A target effective hole mass among crystals that contain selenium

The search here runs through 11 crystals that contain selenium, looking for an effective hole mass of 0.430 mₑ within 0.010 mₑ. Each candidate is calculated in turn with PBEsol, using the unnamed code. For every candidate, the minimum direct gap is known from previous calculations:

| candidate | structure | minimum direct gap (eV) |
|---|---|---|
| ZnCd3Se2S2 | Cmm2 | 0.82 |
| RuTeSe | Pmn2_1 | 1.12 |
| ZnBe2Cd3Se6 | P1 | 1.26 |
| ZnBe3SeS3 | R3m | 2.63 |
| LiAlCd2Se4 | I-42m | 1.63 |
| SrSeO3 | P2_1/m | 3.63 |
| Zn4BeTe2Se3 | Imm2 | 1.20 |
| LaYSe3 | Pnma | 1.67 |
| ZnSe | R3m | 1.26 |
| Cd4TeSe2S | Pm | 0.35 |
| ZnCdSeS | Pmm2 | 0.91 |

Earlier results for crystals that contain selenium show that those with a larger minimum direct gap mostly have a larger effective hole mass as well, which helps guide the choice.

The first candidate is Zn4BeTe2Se3, and its effective hole mass comes out as 0.243 mₑ.

To bring the value up, a crystal with a larger minimum direct gap is chosen: LiAlCd2Se4, at 1.63 eV. It gives 0.359 mₑ.

A linear estimate aims at a minimum direct gap of about 1.89 eV, and LaYSe3, at 1.67 eV, is the nearest candidate remaining. It gives 0.388 mₑ.

Below the target, then. Next in line is ZnBe3SeS3, chosen for its larger minimum direct gap of 2.63 eV, and it gives 0.428 mₑ.

This is the crystal the search was looking for, found after four runs.